At which strain along [100] under uniaxial stress does the uniaxial stress of SrHfO3 (Imma) reach 1.3 GPa, within 0.2 GPa? Calculations with PET-MAD-S 1.6 in UPET answer this. Runs are possible only at -1, -0.5, +0.5 and +1 %.

With +1 % as the starting point, the value is 2.4 GPa. The value so far is too high. Since more stretching needs more tensile stress, the next run moves to -0.5 %, which gives -1.2 GPa.

A straight line through the last two runs reaches the target at about +0.54 %. The nearest available setting, +0.5 %, gives 1.2 GPa. The target of 1.3 GPa is met within the tolerance, and the search is complete after three runs.